# Search over biaxial strain in the (0001) plane for a target phonon-limited resistivity at 300 K in Ti2AlC (P6_3/mmc)

This search aimed to find the biaxial strain in the (0001) plane that brings the phonon-limited resistivity at 300 K of Ti2AlC (P6_3/mmc) to 12.83 μΩ cm, within 0.09 μΩ cm. All runs used PBEsol in the unnamed code. The possible settings were -1.5, 0, +1.5 and +3 %, and runs were restricted to these.

A first run was made at 0 % and gave 11.28 μΩ cm. Because the value was too low and one run gave no direction, we made a second run at +3 %. It came out at 12.81 μΩ cm. This was within the tolerance, so the search ended after two runs.